For BaSrZr2O6 (P4/mmm), the biaxial strain in the (110) plane is varied until the mean nearest-neighbour distance lies within 0.0020 Å of 2.2464 Å. The mean nearest-neighbour distance at each setting is calculated with rigid-ion Morse in LAMMPS. Runs are available only at -2.4, -1.6, -0.8 and 0 %.

A first calculation at 0 % yields 2.2574 Å.

The current value is too high, and stretching a crystal usually moves its atoms apart. This points to −0.8 % as the next setting. It gives 2.2464 Å.

This meets the target of 2.2464 Å within the allowed deviation. No further runs are needed.